Goal: one of 13 films that contain mercury with an ionisation energy of 6.29 eV, within 0.05 eV. Candidates are calculated singly with PBE in SIESTA 5.4.2. The crystal structures used here had been relaxed beforehand with PBEsol.

The table gives the band gap of each candidate, taken from earlier calculations.

| candidate | crystal structure | film | band gap (eV) |
|---|---|---|---|
| HgCdSe2(11-20) | P3m1 | 6.5 Å | 1.7 |
| Zn3Hg2SeS4(11-20) | R3m | 5.9 Å | 2.2 |
| Be3HgSe2S2(11-20) | R3m | 3.6 Å | 3.0 |
| HgTe(10-10) | wurtzite | 15.9 Å | 0.5 |
| Zn2CdHgS4(010) | Cm | 3.9 Å | 2.8 |
| MgHg2Te2S(100) | Imm2 | 8.9 Å | 0.9 |
| ScGaHgO4(11-20) | R3m | 6.7 Å | 1.7 |
| ZnHgSe2(11-20) | P3m1 | 8.3 Å | 1.5 |
| HgPb3Te3Se(010) | Amm2 | 6.1 Å | 0.6 |
| MgHgO2(11-20) | P3m1 | 8.4 Å | 1.0 |
| Zn3CdHgS5(11-20) | R3m | 5.9 Å | 2.3 |
| Zn2HgTe2Se(11-20) | P3m1 | 8.6 Å | 1.6 |
| MgHgTeSe(11-20) | R3m | 4.4 Å | 2.2 |

Earlier results for films that contain mercury show that those with a larger band gap mostly have a higher ionisation energy. I use this to choose the next candidate.

First I calculate MgHg2Te2S(100) and get 5.16 eV. The result is below the target. Next is Zn2CdHgS4(010), with a larger band gap of 2.8 eV, which gives 6.01 eV. That is too low, so I take a crystal with a larger band gap next: Be3HgSe2S2(11-20), whose band gap is 3.0 eV. It gives 6.28 eV. That matches the target of 6.29 eV within the tolerance, and I stop after three runs.